The density of Ta2Nb2AsP3 (Cm) should come to 8.96 g/cm³ (tolerance 0.03 g/cm³). The biaxial strain in the (010) plane is varied, and each setting is calculated with optB88-vdW in CP2K 2026.2. Runs can be done only at -2.4, -1.2, 0, +1.2 and +2.4 %.

Run 1, at -1.2 %, yields 9.08 g/cm³. So far the value is too high. Known from physics: stretching a crystal usually lowers its density. Next run uses +1.2 % and gives 8.82 g/cm³. A straight line through the last two runs reaches the target at about -0.1 %. The nearest available setting is 0 %, which gives 8.95 g/cm³. Result accepted: 0 % gives 8.95 g/cm³, close enough to 8.96 g/cm³, after three runs.

Below are the runs, in the order they were done.

| strain (%) | density (g/cm³) |
|---|---|
| -1.2 | 9.08 |
| 1.2 | 8.82 |
| 0 | 8.95 |